The bulk modulus we want: a search through crystals of space group Pm-3m

Which of 13 crystals of space group Pm-3m has a bulk modulus of 82.49 GPa, to within 7.00 GPa? I answer it with PET-OMAD-S in UPET 0.3.1, one candidate after another.

Earlier calculations give the volume per atom for each candidate, listed below.

```
candidate  volume per atom (Å³)
GePb3Se4                  26.92
YRh3B                     14.25
Ca4SO3                    16.13
K8Se3S                    35.72
Li8Se3S                   16.87
K4Cl3F                    28.21
BaPb3Se4                  30.30
HfTa3CN3                  10.76
Y4Bi3As                   28.73
Na8Se3S                   25.23
ZnCd3Te4                  26.03
Sc3GaO                    15.89
SnPb3Se4                  27.95
```

Earlier results for crystals of space group Pm-3m show that those with a larger volume per atom mostly have a lower bulk modulus, and I use that to guide the choice. My first calculation is for Y4Bi3As and gives 63.22 GPa. That is too low, so I take a crystal with a smaller volume per atom next: GePb3Se4, whose volume per atom is 26.92 Å³. It gives 50.96 GPa. The value for GePb3Se4 moves away from the target, which shows that the volume per atom is not the whole story. Since the result lies below the target, I pick ZnCd3Te4, whose volume per atom is smaller at 26.03 Å³. It gives 60.02 GPa. Since the result lies below the target, I pick Na8Se3S, whose volume per atom is smaller at 25.23 Å³. It gives 26.30 GPa. With Na8Se3S, the result gets worse instead of better, so the volume per atom does not settle everything. Since the result lies below the target, I pick Ca4SO3, whose volume per atom is smaller at 16.13 Å³. It gives 86.17 GPa. This lies within the tolerance, so the search ends with this crystal after five runs.